### Matching a desired minimum direct gap within crystals that contain silicon

We search 14 crystals that contain silicon for a minimum direct gap of 3.44 eV within 0.20 eV. The minimum direct gap of each candidate is calculated separately with MS2 in VASP. The table gives the known mean atomic mass for every candidate.

| candidate | structure | mean atomic mass (u) |
|---|---|---|
| SiC | zinc blende | 20.0 |
| CrSi2 | P6_222 | 36.1 |
| ZrSi2GeO8 | C2/m | 29.0 |
| SiO2 | C222_1 | 20.0 |
| Hf2SiPbO8 | P2 | 60.0 |
| SiGe | zinc blende | 50.4 |
| SiGe | P3m1 | 50.4 |
| Cs2PtSi2 | P-3m1 | 103.4 |
| SiGe | Ama2 | 50.4 |
| SiGe | wurtzite | 50.4 |
| SiO2 | P3_121 | 20.0 |
| HfTiSi2O8 | I-4m2 | 34.2 |
| SiGe | P-3m1 | 50.4 |
| SiGeO4 | Cmmm | 27.5 |

Earlier results are available for crystals that contain silicon. They show that the minimum direct gap mostly falls as the mean atomic mass rises, so a higher mean atomic mass points to a smaller minimum direct gap. This guides the selection.

The first candidate is SiO2 (P3_121), with a minimum direct gap of 6.59 eV. Too high a result calls for a higher mean atomic mass. The candidate SiGe (zinc blende), at 50.4 u, gives 2.49 eV. Since the value is too low, CrSi2 is taken next for its lower mean atomic mass of 36.1 u. The result is 0.97 eV. Against expectation, the result for CrSi2 is further from the target. The mean atomic mass gives only a rough guide. Since the value is too low, SiGeO4 is taken next for its lower mean atomic mass of 27.5 u. The result is 3.39 eV. The crystal therefore meets the target. No further candidates were examined.